## The minimum direct gap of HfS2 (CdI2 type) as a function of biaxial strain in the (0001) plane

Using LDA in GPAW 26.7.0 with local orbitals, we search for the biaxial strain in the (0001) plane that gives HfS2 (CdI2 type) a minimum direct gap of 1.60 eV, within a tolerance of 0.01 eV. Before these calculations, the crystal structures were relaxed with a different method, PBE+D3(BJ). Calculations can be done at 0, +0.8, +1.6 and +2.4 % and at no other settings.

A first run at 0 % comes out at 1.62 eV. We started at the edge of the range and landed too high. From here the search can only go one way, so we try +1.6 %. This gives 1.54 eV. The target now lies between the results at 0 % and +1.6 %, so we try +0.8 %, which lies in between. It gives 1.60 eV. That meets the target, so we stop after three runs.